The search covers 12 crystals of space group I-4m2. The goal is a minimum direct gap within 0.060 eV of 0.591 eV, computed with r2SCAN+rVV10 in VASP for one candidate after another. The calculations start from structures that had already been relaxed with r2SCAN.

Known values of mean atomic mass for all candidates:

| candidate | mean atomic mass (u) |
|---|---|
| Cd5TeSe2S2 | 91.17 |
| AlGa4Sb5 | 91.47 |
| ScAlIn2N4 | 44.70 |
| YScIn2N4 | 52.44 |
| AlIn2SbAs2 | 88.04 |
| In3As2P | 87.55 |
| YAl2In2N5 | 44.25 |
| Al2In2BN5 | 36.44 |
| Mg2Zn2CdSe5 | 68.66 |
| AlGa4N5 | 37.59 |
| MgHg2Te3 | 134.71 |
| Cd4HgSe5 | 104.51 |

Among crystals of space group I-4m2, a higher mean atomic mass has mostly gone with a smaller minimum direct gap in earlier results, and the search uses this.

1. The first candidate is MgHg2Te3, with a minimum direct gap of 0.452 eV.
2. The last result is below the target, so AlGa4Sb5 follows, whose mean atomic mass of 91.47 u is lower. It yields 0.611 eV.

This is the crystal the search was looking for. It took two runs.